### Searching crystals that contain zinc for a target band gap

Goal: among 10 crystals that contain zinc, one with a band gap of 0.4 eV, within 0.1 eV. The band gap is calculated per candidate with PBEsol in GPAW. Before the calculations, each structure was relaxed using r2SCAN. Below, the candidates are listed with their known mean atomic mass.

```
candidate,mean atomic mass (u)
ZnSnO3 (R3c),46.42
ZnCd5S6 (C2/m),68.32
ZnSe (rock salt),72.18
Zn6Bi3As (R-3m),109.41
ZnCd5Se6 (C2/m),91.77
ZnBeSe2 (P-4m2),58.08
ZnGeP2 (I-42d),49.99
ZnGaInTe4 (I-4),108.62
ZnCd5Te6 (C2/m),116.09
ZnWO4 (P2/c),52.20
```

The search is guided by earlier results for crystals that contain zinc: where the mean atomic mass is higher, the band gap is mostly smaller.

1. The first candidate is ZnCd5Se6. Its band gap comes out as 0.0 eV.
2. This is too low, so the next candidate has a lower mean atomic mass: ZnSe, with 72.18 u. It gives 0.0 eV.
3. We need a higher value and therefore a lower mean atomic mass. The next candidate, ZnBeSe2 (58.08 u), yields 2.3 eV.
4. Drawing a straight line through the last two results gives a mean atomic mass of about 69.73 u for the target. Next, then, is ZnCd5S6 (68.32 u), with 0.4 eV.

This crystal meets the target of 0.4 eV, and the search stops here.